Tuning the minimum optical phonon frequency of LiInO (P4/mmm) by biaxial strain in the (001) plane

The question was at which biaxial strain in the (001) plane the minimum optical phonon frequency of LiInO (P4/mmm) reached 76.25 cm⁻¹, within 0.60 cm⁻¹. I answered it with calculations using PBEsol in the unnamed code. I was limited to runs at 0, +0.5, +1 and +1.5 %, so no intermediate settings were tried.

The starting point was +1.5 %, and the run there gave 71.20 cm⁻¹.
The result from the first run, made at an end setting, was too low. Because no setting existed past that end, the search could only continue in one direction, and +1 % gave 76.21 cm⁻¹.
The result was within the tolerance, which ended the search after two runs.